Finding the strain along [1-100] under uniaxial stress that gives Lu4ScAl2GaO12 (R3) a chosen density

The strain along [1-100] under uniaxial stress is varied until the density of Lu4ScAl2GaO12 (R3) comes to 7.658 g/cm³, within 0.006 g/cm³. The runs use PBEsol in the unnamed code. Runs can only be done at -1.2, 0, +1.2 and +2.4 %.

A first run at 0 % gives 7.701 g/cm³. So far the result is too high. It is known that stretching a crystal usually lowers its density. This points to +2.4 % as the next setting, which gives 7.643 g/cm³. The target is enclosed by the runs at 0 % and +2.4 %. The next run, at +1.2 %, lies between them and gives 7.671 g/cm³. The target of 7.658 g/cm³ falls between two neighbouring settings, +1.2 % and +2.4 %. Neither result is close enough. The closer of the two is +1.2 %, which gives 7.671 g/cm³. Drawing a straight line between the results, the target corresponds to about +1.8 %.